# Which of the films that contain platinum has the wanted work function

This search runs through 11 films that contain platinum, one calculation at a time, until one has a work function of 4.59 eV, within 0.08 eV. All calculations use PBEsol in GPAW.

The starting point is the mean nearest-neighbour distance of each candidate, which earlier calculations have already supplied:

| candidate | crystal structure | film | mean nearest-neighbour distance (Å) |
|---|---|---|---|
| PtIr(010) | Pmmn | 11.6 Å | 2.6566 |
| SrCaCdPt2(010) | Imm2 | 11.7 Å | 2.7719 |
| CoPt(111) | – | 8 Å, Pt at the surface | 2.4264 |
| Sc2Pt3Si2(010) | Pbam | 13.0 Å | 2.5265 |
| Fe3Co5Pt2(110) | – | 10 Å, Pt at the surface | 2.3955 |
| CrPtSb2(10-10) | – | 7 Å, Sb at the surface | 2.6803 |
| PdPtGe2(010) | Pmc2_1 | 6.1 Å | 2.4525 |
| CoPtSiGe(100) | Pmn2_1 | 5.2 Å | 2.3033 |
| Ba2AuPtAs2(11-20) | P-6m2 | 8.8 Å | 2.7176 |
| PtTe2(10-10) | CdI2 type | 7.0 Å | 2.6313 |
| AlPt(110) | CsCl type | 4.3 Å | 2.6047 |

The choice of candidates is guided by what earlier results show for films that contain platinum: a larger mean nearest-neighbour distance usually comes with a smaller work function. The first candidate is Sc2Pt3Si2(010), whose work function comes out at 3.73 eV. The last result lies below the target, which calls for a smaller mean nearest-neighbour distance. The candidate CoPt(111), at 2.4264 Å, yields 5.44 eV. Following a straight line through the latest pair of results gives a mean nearest-neighbour distance of about 2.4762 Å. At 2.4525 Å, PdPtGe2(010) is the closest candidate left, and it gives 4.89 eV. So the search ends without finding the crystal it was looking for. Taken together, the earlier results and the search rule narrow the mean nearest-neighbour distance down to between 2.4525 Å and 2.5265 Å, a window that none of the remaining candidates enters. The nearest approach to the target of 4.59 eV was made by PdPtGe2(010), with 4.89 eV.